Out of 10 crystals that contain hydrogen, one with a density of 3.05 g/cm³ is wanted, within 0.20 g/cm³. The density of each candidate is calculated separately, with PBE in VASP. The known mean atomic mass of all candidates is listed below.

```
candidate  structure  mean atomic mass (u)
VH6            Pm-3m                     8
Sc2H            Pmna                    30
SnH5           F-43m                    21
SmBiH3        P4/mmm                    72
Cs2H3         P6/mmm                    54
Be2H3             P1                     4
Hf3H8          Pm-3m                    49
ZnGaSiH         P3m1                    41
GaH6           Pm-3m                    11
PrMgH         P4/mmm                    55
```

Since earlier results for crystals that contain hydrogen mostly pair a higher mean atomic mass with a higher density, the mean atomic mass of each candidate serves as a guide to its density.

1. Starting with PrMgH, the calculated density is 5.16 g/cm³.
2. This is too high, so the next candidate has a lower mean atomic mass: ZnGaSiH, whose mean atomic mass is 41 u. It gives 4.08 g/cm³.
3. A straight line through the last two results puts the target at a mean atomic mass of about 28 u. Of the candidates left, Sc2H comes nearest, at 30 u, and it gives 2.91 g/cm³.

With this result, the search for a crystal near 3.05 g/cm³ is complete.